**Which of the crystals that contain nickel has the wanted mean nearest-neighbour distance**

The question was which of 14 crystals that contain nickel had a mean nearest-neighbour distance of 2.57 Å, within 0.02 Å. I calculated the mean nearest-neighbour distance for one candidate at a time with PBE in VASP.

The table below gives the known mean atomic mass of each candidate.

```
candidate,mean atomic mass (u)
Zn2Co3Ni3C2 (R-3m),50.8
FeNiPtMo (P4mm),101.4
CoNiRuSi6 (I4mm),43.0
Al3NiPt (P3m1),66.9
Co2NiPtSi4 (Pm),60.5
LuNi2 (cubic Laves),97.5
Mn2Fe4CoNi (Pmmm),56.4
NiCu (P4/nmm),61.1
Co2NiPdAs2 (P-62m),72.1
Co3Ni2Pd5 (P3m1),82.6
Ni3C (R-3c),47.0
TlNi2Se2 (I4/mmm),95.9
Fe2NiCu (P4/mmm),58.5
MgMn2Al4Ni (Pmmm),37.6
```

I relied on a trend seen in earlier results for crystals that contain nickel: a higher mean atomic mass mostly came with a larger mean nearest-neighbour distance.

I started with FeNiPtMo, which gave 2.60 Å. Since the value was too high, I went for LuNi2, with a lower mean atomic mass of 97.5 u. It came out at 2.65 Å. The step to LuNi2 led away from the target, against expectation, so the mean atomic mass did not tell the whole story. The search continued. Since the value was too high, I went for TlNi2Se2, with a lower mean atomic mass of 95.9 u. It came out at 2.58 Å. With this crystal inside the tolerance, the search was complete after three runs.